Tuning the volume per atom of Ni (fcc) by biaxial strain in the (110) plane

I need the biaxial strain in the (110) plane at which Ni (fcc) has a volume per atom of 11.010 Å³, with a tolerance of 0.010 Å³. To find it I ran ADP calculations in LAMMPS at several settings. Only the following settings can be run: 0, +0.5, +1 and +1.5 %.

Starting point: 0 %, with a result of 10.903 Å³. The value so far is too low. Since stretching a crystal usually gives it more volume, I moved to +1 %, which gave 11.052 Å³. The straight line through the last two results meets the target at about +0.72 %. At +0.5 %, the closest setting, the result is 10.977 Å³. I have to report that none of the settings fits. +0.5 % and +1 % are neighbours and bracket 11.010 Å³, but both are outside tolerance. Of the two, +0.5 % is closer at 10.977 Å³. A linear estimate between them gives about +0.72 %.

The table below lists every run described above, in the order I made them.

| strain (%) | volume per atom (Å³) |
|---|---|
| 0 | 10.903 |
| 1 | 11.052 |
| 0.5 | 10.977 |